We require the share of Ta replaced by Sb that brings the film height of TaSe2 (sheet) to 3.437 Å (tolerance 0.004 Å). Runs were made with UPET at the PET-OMAD-S level. The settings that can be calculated are 0, 8.33, 14.29 and 25 %. Values in between cannot be run.

Starting at 0 %, the value obtained is 3.348 Å. Starting from an extreme setting produced a value that is too low, so every remaining candidate lies on the opposite side. Running 8.33 % next yields 3.419 Å. The change was in the right direction but insufficient, so we went on to 14.29 %, which gives 3.437 Å. This meets the target of 3.437 Å within tolerance. The search is complete after three runs.

The table below lists each run in turn, from first to last.

| share replaced (%) | height (Å) |
|---|---|
| 0 | 3.348 |
| 8.33 | 3.419 |
| 14.29 | 3.437 |